**Finding the biaxial strain in the (110) plane at which Ba2ZrTiO6 (P4/mmm) reaches a target volume per atom**

I search for the biaxial strain in the (110) plane that brings the volume per atom of Ba2ZrTiO6 (P4/mmm) to 13.786 Å³ ± 0.030 Å³, calculating with rigid-ion Morse in LAMMPS 22 Jul 2025. Runs are available at -2, -1, 0, +1 and +2 % and at no other settings.

I start at +2 % and obtain 14.101 Å³. Result so far: too high. It is known that stretching a crystal usually gives it more volume, which points to 0 %. That run gives 13.766 Å³.

It matches the target of 13.786 Å³ within the tolerance. Search complete. Between the runs, an interpolation puts the exact value of 13.786 Å³ at about +0.12 %.